## Finding the pressure that gives ZnIn2SnO6 (P-6m2) the wanted lattice parameter c

Using PBE in SIESTA, we look for the pressure at which ZnIn2SnO6 (P-6m2) has a lattice parameter c of 11.801 Å, give or take 0.008 Å. The workflow supports runs at 0, 1.5, 3 and 4.5 GPa and at no other settings.

The starting point is 0 GPa, with a result of 11.893 Å.

The value so far is too high. Since pressure usually shortens the lattice parameters, the next setting to try is 1.5 GPa, which gave 11.845 Å.

The linear estimate from the last two runs is about 2.9 GPa. The nearest setting we can use is 3 GPa, and it gives 11.795 Å.

With that, the result is within the tolerance and the search is done.